## Finding the strain along [0001] under uniaxial stress at which BN (wurtzite) has the wanted mean nearest-neighbour distance

At which strain along [0001] under uniaxial stress does BN (wurtzite) reach a mean nearest-neighbour distance of 1.5398 Å, within 0.0020 Å? We settle this with PBE calculations done in CP2K. The setup allows runs at -3, -1.5, 0, +1.5 and +3 % only, and nothing in between.

The first run, at 0 %, gives 1.5684 Å. Our current value was too high. Physics helps here: stretching a crystal usually moves its atoms apart. That fixes the side of the next setting, -1.5 %, and the run there gave 1.5614 Å.

The direction was right, but the step was too short. At -3 %, further along, the result is 1.5402 Å. This result is inside the tolerance, so the search is complete.